Selecting among crystals of space group Cmmm by density

The aim here is to find which of 10 crystals of space group Cmmm has a density of 4.50 g/cm³ within 0.10 g/cm³, calculating the density with PBEsol in VASP for one candidate at a time. The mean atomic mass, already known for each candidate, is listed in the following table.

| candidate | mean atomic mass (u) |
|---|---|
| CoCuO4 | 31.08 |
| Co3IrSi8 | 49.47 |
| AlInFe4B4 | 40.84 |
| Mn2GaB2 | 40.24 |
| ZrSnS4 | 56.36 |
| VW2MoSi8 | 61.60 |
| Ge3SnO8 | 38.72 |
| WMo3 | 117.92 |
| LiCoO4 | 21.64 |
| CoNi4Si5 | 43.41 |

Among crystals of space group Cmmm, a higher mean atomic mass has mostly gone along with a higher density in earlier results, which served as a guide in this search.

1. Starting with AlInFe4B4, the calculation yields 7.09 g/cm³.
2. Being too high, the result leads to CoCuO4, a candidate with a lower mean atomic mass of 31.08 u. Its calculation gives 5.70 g/cm³.
3. A straight line through the last two results puts the target at a mean atomic mass of about 22.65 u. Of the candidates left, LiCoO4 comes nearest, at 21.64 u, and it gives 3.86 g/cm³.

After three runs, the search closes without finding the crystal. The rule that guided it, applied to the values obtained, calls for a mean atomic mass from 21.64 u to 31.08 u, but no remaining candidate has a mean atomic mass in that range. The closest value came from LiCoO4, which gave 3.86 g/cm³.